## Biaxial strain in the (010) plane as a control on the density of SrGa2In2 (Imm2)

We sought the biaxial strain in the (010) plane at which the density of SrGa2In2 (Imm2) reached 5.908 g/cm³ to within 0.008 g/cm³, using PBE calculations in CP2K. The search was limited to the settings for which runs were possible, namely -2.4, -1.6, -0.8 and 0 %.

Starting at 0 %, we obtained 5.754 g/cm³. Because stretching a crystal usually lowers its density, and the value so far was too low, we moved to −1.6 %. It gave 5.856 g/cm³. Following a straight line through the previous two runs to about −2.42 %, we ran at the nearest setting, −2.4 %, and obtained 5.909 g/cm³. That result lay close enough to the target of 5.908 g/cm³, so no further runs were made.

The runs described above are summarised below in chronological order.

\begin{tabular}{lr}
\hline
strain (\%) & density (g/cm³) \\
\hline
0 & 5.754 \\
-1.6 & 5.856 \\
-2.4 & 5.909 \\
\hline
\end{tabular}